## Which biaxial strain in the (0001) plane brings PrTiO3 (R-3c) to the wanted volume per atom

To find the biaxial strain in the (0001) plane at which the volume per atom of PrTiO3 (R-3c) comes to 12.20 Å³ (within 0.02 Å³), I did a series of PET-OMat-S calculations with UPET. For the setting itself, the options are limited to -2, -1, 0, +1 and +2 %.

The first run, at 0 %, gave 12.40 Å³. With the current value too high, and given that stretching a crystal usually gives it more volume, the sensible next step was -2 %. It produced 12.20 Å³. This lands close enough to the target of 12.20 Å³, and the search ended after two runs.